We search 13 crystals of space group P1 for a transverse speed of sound of 2.6 km/s within 0.1 km/s. The transverse speed of sound of each candidate is calculated separately with MACE-MPA-0+D3(BJ) in MACE.

The table gives the known mean atomic mass for every candidate.

<table>
<tr><th>candidate</th><th>mean atomic mass (u)</th></tr>
<tr><td>Al5GaIn2O12</td><td>31.31</td></tr>
<tr><td>MgZn5Hg2Te4S4</td><td>86.94</td></tr>
<tr><td>In2CdSe3S</td><td>87.29</td></tr>
<tr><td>Hg2GeSnAs3P</td><td>106.03</td></tr>
<tr><td>Ca2Al7GaO14</td><td>23.45</td></tr>
<tr><td>Al3Ga2InAs2P4</td><td>50.75</td></tr>
<tr><td>Ti2SiGeN4O2</td><td>28.45</td></tr>
<tr><td>MgZn3Si2Ge2O12</td><td>30.69</td></tr>
<tr><td>Sn4S7O</td><td>59.60</td></tr>
<tr><td>CaAlGa3O7</td><td>32.35</td></tr>
<tr><td>Zn4Sn4SbP7</td><td>67.18</td></tr>
<tr><td>YAl2Ga2InN6</td><td>40.10</td></tr>
<tr><td>GaInP6O18</td><td>25.32</td></tr>
</table>

The choice of candidates is guided by earlier results for crystals of space group P1. In these, the transverse speed of sound is mostly lower when the mean atomic mass is higher.

Starting with Ti2SiGeN4O2, the result is 3.2 km/s.

Since the value is too high, Al3Ga2InAs2P4 is taken next for its higher mean atomic mass of 50.75 u. The result is 3.2 km/s.

This result is too high, so the next candidate should have a higher mean atomic mass. It is Zn4Sn4SbP7, with a mean atomic mass of 67.18 u, and gives 2.5 km/s.

This value is within the tolerance. The search ends with this crystal, after three runs.